Picking from crystals that contain thallium by volume per atom

Search among 12 crystals that contain thallium for a volume per atom of 14.306 Å³, tolerance 0.500 Å³. Each candidate run separately with PBE in VASP. Table of candidates with their known mean atomic mass:

```
candidate,structure,mean atomic mass (u)
InTlBrCl,P4mm,109
Lu2ScTl9,P-3m1,186
MgTiTlAg,F-43m,96
LiTlBr2,P4/mmm,93
Na4Tl3Ag,P-4m2,102
In2TlSbS4,I-42m,86
Li2TlAg,Heusler,82
AlTl2,I4/mmm,145
La3V3Tl2C2,P-4m2,100
NbTlGeC,R3m,95
Sr2TlCuO5,P4/mmm,58
Tl3PBr6,Fm-3m,112
```

For crystals that contain thallium, a higher mean atomic mass mostly goes with a larger volume per atom. That is from earlier results. We use it to pick the next candidate. Run 1 is Tl3PBr6. Its volume per atom comes out at 36.094 Å³. The value is too high. With a lower mean atomic mass of 58 u, Sr2TlCuO5 is next and gives 14.159 Å³. The crystal we looked for is found. The search ends.